For Y2Si2O7 (C2/m), I look for the biaxial strain in the (100) plane that brings the volume per atom to 13.176 Å³, with a tolerance of 0.030 Å³. Each run is a SevenNet-l3i5 calculation in SevenNet 0.13.0. For this question, I am limited to -3, -2, -1 and 0 %.

At 0 % the calculation gives 13.425 Å³. My result is too high at this point. Since stretching a crystal usually gives it more volume, the next setting should be −1 %. It gives 13.271 Å³. Fitting a straight line through the two latest runs, I estimate −1.6 %. At −2 %, the closest setting available, the value is 13.114 Å³. The search ends without a match. −2 % and −1 % are neighbouring settings whose results bracket 13.176 Å³, yet both miss the tolerance. I report −2 % as the closest, at 13.114 Å³, and a linear interpolation puts the target near −1.6 %.